Using WC in SIESTA, we calculate the ionisation energy of 15 films with (110) faces one at a time until we find one at 5.24 eV, within 0.08 eV. Before these calculations, the structures had already been relaxed with PBEsol. For each candidate, the band gap is known from previous calculations, as listed below.

| candidate | crystal structure | film | band gap (eV) |
|---|---|---|---|
| AlAs(110) | zinc blende | 6.0 Å | 0.22 |
| Ge3Sn(110) | C2/m | 4.0 Å, H-capped | 2.31 |
| MgSiAs2(110) | I-42d | 6.3 Å | 0.39 |
| TiRhAs(110) | – | 8 Å, As at the surface | 0.17 |
| SiC(110) | zinc blende | 6.2 Å, H-capped | 2.41 |
| GaN(110) | zinc blende | 14.6 Å | 1.63 |
| Sc2Si2O7(110) | C2/m | 5.1 Å | 3.68 |
| Sc3In2N5(110) | C2/m | 9.1 Å | 0.75 |
| In2SbAs(110) | – | 9 Å, Sb at the surface | 0.73 |
| ScPdSb(110) | half-Heusler | 8.9 Å | 0.15 |
| ZrHfO4(110) | I4_1/a | 7.1 Å | 3.50 |
| GaCuTe2(110) | I-42d | 6.4 Å | 0.27 |
| LaTaN2O(110) | Fmmm | 11.2 Å | 1.15 |
| ZrPtGe(110) | half-Heusler | 10.8 Å | 0.16 |
| InAs(110) | zinc blende | 6.5 Å | 0.41 |

Earlier results for films with (110) faces show that those with a larger band gap mostly have a higher ionisation energy. We use this to guide the choice of candidates.

1. A first run for GaCuTe2(110) yields 4.86 eV.
2. Since the value is too low, we picked Sc3In2N5(110), which has a larger band gap of 0.75 eV. The result is 3.72 eV.
3. The result for Sc3In2N5(110) moved away from the target, against the rule of thumb, so the band gap is not all that counts. Since the value is too low, we picked SiC(110), which has a larger band gap of 2.41 eV. The result is 5.18 eV.

This crystal is the one we were looking for, so the search stops here.